Which of the crystals that contain gallium has the wanted band gap?

Out of 9 crystals that contain gallium, which one has a band gap of 1.091 eV (within 0.040 eV)? To find out, we calculated the band gap for the candidates one after the other, using LDA in Elk. The geometries were relaxed first, using PBE+D3(BJ), and then kept fixed for these calculations. To guide the search, the table shows the known mean atomic mass of each candidate.

```
candidate   structure  mean atomic mass (u)
GaCuSb2Se5       P3m1                 85.74
GaCuBr4          P2/m                 75.48
GaSe        NiAs type                 74.35
Ga3InSeS3        P3m1                 62.39
GaS          P6_3/mmc                 50.89
GaCuSb2S5        P3m1                 59.68
AlGaSeS          P3m1                 51.93
GaIn3Se3S        P3m1                 85.39
GaCuSb2Te5       P3m1                112.75
```

To pick candidates, we used a trend from earlier results for crystals that contain gallium. There, a higher mean atomic mass mostly comes with a smaller band gap.

First we calculated GaS: 1.399 eV.

The value is above the target, so we picked Ga3InSeS3, which has a higher mean atomic mass (62.39 u). Its result is 0.872 eV.

From a straight line through the last two results, the target lies at a mean atomic mass of about 57.61 u. The nearest candidate left is GaCuSb2S5, with 59.68 u, giving 0.000 eV.

For GaCuSb2S5, the result moved away from the target, against the rule of thumb, so the mean atomic mass is not all that counts. We carried on with the search. Since the result is too low, the search moves to a lower mean atomic mass. The candidate AlGaSeS, whose mean atomic mass is 51.93 u, gives 1.116 eV.

Since this is within the tolerance of the target, we can stop here.